Goal: a substitution energy of -0.89 eV, within 0.10 eV, among 12 aluminium-doped crystals. One candidate per run, calculated with r2SCAN+D3(BJ)-ATM in the unnamed code. The following changes in volume per atom come from earlier calculations on the candidates.

| candidate | crystal structure | defect | change in volume (%) |
|---|---|---|---|
| BeSnAsP | Cc | Al-doped, cell of 32 atoms | 1.813 |
| HfB2 | P6/mmm | Al-doped, cell of 54 atoms | 2.080 |
| ZnCu2SiSe4 | I-4 | Al-doped, cell of 32 atoms | 1.065 |
| Si3Ge2C | Cm | Al-doped, cell of 36 atoms | 0.179 |
| SiO2 | P4_2/mnm | Al-doped, cell of 24 atoms | 1.773 |
| WSiC2 | P3m1 | Al-doped, cell of 48 atoms | 0.636 |
| Mg2Zn2Hg3Te7 | Cm | Al-doped, cell of 28 atoms | 1.464 |
| In4CdP4S | R3m | Al-doped, cell of 40 atoms | -1.186 |
| SiC | P6_3mc | Al-doped, cell of 32 atoms | 1.041 |
| CdCN2 | R-3m | Al-doped, cell of 64 atoms | 1.387 |
| SrGa2Au2 | Cmme | Al-doped, cell of 30 atoms | -0.204 |
| CuGe2As3 | Cc | Al-doped, cell of 36 atoms | -0.347 |

Among aluminium-doped crystals, earlier results show that a larger change in volume per atom mostly goes with a higher substitution energy. This guides the choice of candidates. Starting with Al-doped WSiC2, the result is 0.03 eV. The result lies above the target, so the search moves to a smaller change in volume per atom. Al-doped SrGa2Au2, at -0.204 %, gives -0.16 eV. Too high. A candidate with a smaller change in volume per atom is next, Al-doped CuGe2As3 (-0.347 %), which gives -0.92 eV. With this crystal the target -0.89 eV is met, and the search ends after three runs.